Which biaxial strain in the (001) plane brings the minimum direct gap of ScAlN2 (P4/mmm) to 1.894 eV, within 0.009 eV? Calculations with HSE06 in VASP 6.6.1 can answer this. Please keep in mind that only -2.4, -1.2, 0, +1.2 and +2.4 % can be computed. Intermediate settings are not accessible.

At 0 %, the calculation gives 1.821 eV. The value is below the target. Since one point does not indicate the direction, I tried -2.4 % next, which gave 1.711 eV. Drawing a straight line through the two most recent points puts the target near +1.6 %, so the next run is at +1.2 %, the closest setting available, and it yields 1.862 eV. A straight line through the last two runs reaches the target at about +2.0 %. The nearest available setting is +2.4 %, which gave 1.896 eV. With the result inside the tolerance, the search stops at this point.